## Matching a wanted minimum direct gap within crystals of space group Cm

One candidate at a time, PBE calculations in VASP 6.6.1 give the minimum direct gap of 10 crystals of space group Cm, until one reaches 1.5 eV within 0.1 eV.

Known from earlier work, the mean nearest-neighbour distance of each candidate is shown below.

| candidate | mean nearest-neighbour distance (Å) |
|---|---|
| Ga5InN6 | 1.9783 |
| Zn2Al3GaO8 | 1.9230 |
| InBN2 | 1.7445 |
| LuGa2InO6 | 1.9631 |
| Ta3NbN4O4 | 1.9543 |
| LaNb2AlO8 | 1.9197 |
| Mg2Zn3O5 | 1.9901 |
| TaNbSe5 | 2.4030 |
| Al6SbAsP4 | 2.4132 |
| GeSnTe2 | 2.9340 |

The choice of candidate follows a pattern seen earlier for crystals of space group Cm. Where the mean nearest-neighbour distance is larger, the minimum direct gap is mostly smaller.

For Zn2Al3GaO8, calculated first, the result is 2.2 eV. Too high. The next candidate should have a larger mean nearest-neighbour distance, so we take TaNbSe5 (2.4030 Å). Its result is 0.7 eV. The last value is too low. A smaller mean nearest-neighbour distance points to Mg2Zn3O5, at 1.9901 Å, which gives 1.5 eV. That settles the search: this crystal is the one wanted.